The question is at which share of Si replaced by Ge the formation energy of Si3N4 (Fd-3m) reaches 0.04 eV/atom, within 0.05 eV/atom. I answered it with MACE-MPA-0 calculations in MACE. I can only run the calculations at 0, 16.7, 66.7, 83.3 and 100 %, so the answer has to come from one of those settings.

My first run was at 83.3 %, which gives -0.16 eV/atom. The value is below the target, and with a single point I can't tell the direction, so I tried 16.7 % next, which gives -0.82 eV/atom. That moves the value the wrong way, so I went to 100 % instead. The result is 0.02 eV/atom. That meets the target within the tolerance, after three runs.